**Tuning the pressure to reach a chosen lattice parameter a in Si5Pb3C4 (P3m1)**

Which pressure brings the lattice parameter a of Si5Pb3C4 (P3m1) to 3.2338 Å? We accept anything within 0.0060 Å. To find out, we run PBEsol in Quantum ESPRESSO. The catch is that runs exist for 0, 4, 8 and 12 GPa and for nothing in between.

We start at 0 GPa. The result is 3.3566 Å. The value came out too high. What we know is that pressure usually shortens the lattice parameters. So 8 GPa is the sensible next step. It gives 3.2678 Å.

The last two runs define a straight line. That line reaches the target around 11.1 GPa. So we go to 12 GPa, which gives 3.2313 Å. This meets the target 3.2338 Å within the tolerance. No more runs are needed.